Which of the point defects in crystals that contain silicon has the wanted maximum gap near the Fermi level?

Question: which of these 12 point defects in crystals that contain silicon reaches a maximum gap near the Fermi level of 3.8 eV, within 0.2 eV? We answer it with PBE in VASP, one candidate per run. The table below shows the distance to the site's neighbours for each candidate. These values come from earlier calculations.

| candidate | crystal structure | defect | mean distance to neighbours (Å) |
|---|---|---|---|
| Sc2Si2O7 | C2/m | Ti-doped, cell of 33 atoms | 2.0901 |
| Si2N2O | Cmc2_1 | Al-doped, cell of 30 atoms | 1.8244 |
| SiC | zinc blende | 6.25% P | 2.1776 |
| MgSiO3 | R32 | Ga-doped, cell of 40 atoms | 2.0111 |
| Si3GeSn2N8 | C2 | In-doped, cell of 28 atoms | 2.1165 |
| HfSi2SnO8 | Cmm2 | N-doped, cell of 24 atoms | 1.9747 |
| SiGeSn2O8 | Cmm2 | Sb-doped, cell of 24 atoms | 2.0925 |
| Zr2SiSnO8 | I-4m2 | Al-doped, cell of 48 atoms | 1.7651 |
| HfSiC2 | R3m | 7.14% P, +2.25% biaxial strain in the (0001) plane | 2.3902 |
| HfSiO4 | Cmmm | Zr-doped, cell of 24 atoms | 2.0825 |
| Mg2SiGeN4 | Pc | S-doped, cell of 32 atoms | 2.3231 |
| SiSnC2 | P3m1 | N-doped, cell of 32 atoms | 2.1105 |

Earlier results for point defects in crystals that contain silicon show a pattern. Those with a larger distance to the site's neighbours mostly have a smaller maximum gap near the Fermi level. This guides our choice.

1. Candidate 1 is SiC with 6.25% P. We get a maximum gap near the Fermi level of 0.8 eV.
2. The result is too low, so we go to a smaller distance to the site's neighbours. The next candidate is Al-doped Si2N2O (distance to the site's neighbours 1.8244 Å). We get 4.8 eV.
3. We draw a straight line through the last two results. It points to a distance to the site's neighbours of about 1.9127 Å. The closest remaining crystal is N-doped HfSi2SnO8 (1.9747 Å). Its result is 1.1 eV.

We made three runs toward the target of 3.8 eV. None of them found the wanted crystal. By the search rule and these results, its distance to the site's neighbours should be between 1.8244 Å and 1.9747 Å. There is no untried candidate in this range. The closest was Al-doped Si2N2O, with 4.8 eV.